This search targets a lattice parameter a of 12.6189 Å, within 0.0020 Å, for Hf2WMoN4 (C2/m). The variable is the pressure, and PBEsol calculations in Quantum ESPRESSO 7.5 supply each value. Runs are available at 0, 1.5, 3 and 4.5 GPa and at no other settings.

The search starts at 0 GPa, where the result is 12.6463 Å. The current result is too high, and pressure usually shortens the lattice parameters. The next run therefore uses 1.5 GPa and yields 12.6329 Å.

Drawing a straight line through the two latest results puts the target near 3.1 GPa. At 3 GPa, the closest setting on offer, the result is 12.6181 Å. This is within the tolerance of the target value, so the search ends.

The next table sets out each of these runs in the order in which they were performed.

```
pressure (GPa),a (Å)
0,12.6463
1.5,12.6329
3,12.6181
```